## The band gap of GaInN2 (R-3m) as a function of share of In replaced by Al, and where it hits the target

The aim is to find the share of In replaced by Al at which GaInN2 (R-3m) has a band gap of 2.04 eV, to within 0.09 eV. The runs use PBEsol+D3 in SIESTA 5.4.2. The crystal structures had been relaxed with PBE before these calculations. We can only run the calculations at 0, 25, 75 and 100 %.

At 75 %, the first result is 1.14 eV. Too low so far. To learn which way to move, we add a run at 100 %, which gives 2.05 eV. That is within the tolerance, and the search ends after two runs.